**Y2Al3BN6 (Cm): the pressure needed for a target lattice parameter b**

For Y2Al3BN6 (Cm), the pressure is sought that brings the lattice parameter b to 3.114 Å, within 0.002 Å, using PET-OMat-S+D3(BJ) calculations in UPET 0.3.1. The accessible settings are limited to 0, 1.5, 3, 4.5 and 6 GPa.

The search starts at 6 GPa, which gives 3.104 Å. The current value is too low, and pressure usually shortens the lattice parameters. This points to 4.5 GPa as the next setting. It gives 3.115 Å. The value falls within the tolerance, and no further runs are needed.